For InP (zinc blende), I look for the strain along [111] under uniaxial stress at which the transverse strain comes to -0.29 %, within 0.06 %, using PBEsol in Quantum ESPRESSO. The available runs cover -2.4, -1.2, +1.2 and +2.4 %, with nothing in between.

My first run is at +2.4 %. It gives -0.54 %.

The value so far is too low. Since a crystal that is stretched in one direction usually shrinks across it, I move to -1.2 %, which gives 0.28 %.

Drawing a straight line through the last two results, I expect the target near +1.3 %. I run the nearest available setting, +1.2 %, and get -0.28 %.

It falls within the tolerance, which ends the search after three runs.